## In (I4/mmm): the share of In replaced by Al required for a given maximum zone-centre vibration frequency

The question was at which share of In replaced by Al the maximum zone-centre vibration frequency of In (I4/mmm) reaches 323.5 cm⁻¹, within 10.0 cm⁻¹. It was answered by calculations with PBEsol in VASP 6.6.1. The settings at which runs are possible are limited to 0, 25, 50, 75 and 100 %.

The first run, at 75 %, gave 240.1 cm⁻¹. Too low a value was obtained, and one run does not show which way to go. A second run at 25 % gave 153.1 cm⁻¹. This moved away from the target, and the next run was made on the other side, at 100 %. It gave 320.2 cm⁻¹. The tolerance is met by this value, so the search was concluded.

For reference, the runs are collected in the table below, in order of execution.

```
share replaced (%)	max. vibration at Γ (cm⁻¹)
75	240.1
25	153.1
100	320.2
```